### Volume per atom of Ti3MoN2 (Imm2) as a function of biaxial strain in the (100) plane

At which biaxial strain in the (100) plane does the volume per atom of Ti3MoN2 (Imm2) come to 12.371 Å³, within 0.020 Å³? Calculations with MACE-MPA-0 in MACE are used to answer this. Results can be obtained for -3, -2, -1 and 0 %, and for no setting in between or beyond.

A first run at 0 % yields 12.544 Å³. So far the result is too high. It is known that stretching a crystal usually gives it more volume. This points to -2 % as the next setting, and it gives 12.221 Å³. Fitting a straight line to the last two results puts the target near -1.1 %. The run is made at -1 %, the nearest available setting, giving 12.382 Å³. The value falls inside the tolerance, which ends the search.